For Cu (hcp), which biaxial strain in the (0001) plane gives a density of 9.26 g/cm³, within 0.02 g/cm³? I find out by running PET-OMAD-S calculations in UPET 0.3.1. Keep in mind that the calculations cover just -2, -1, 0, +1 and +2 %. Values in between were not computed.

At 0 %, the first result is 9.31 g/cm³. The current result is too high. I use the fact that stretching a crystal usually lowers its density to choose the side, and run +1 %. The result is 9.19 g/cm³. Neither 0 % nor +1 % gives a result within the tolerance, although they are neighbours and 9.26 g/cm³ lies between their results. There is no setting in between to try. The closest is 0 %, at 9.31 g/cm³, and a straight line between the two results suggests about +0.4 %.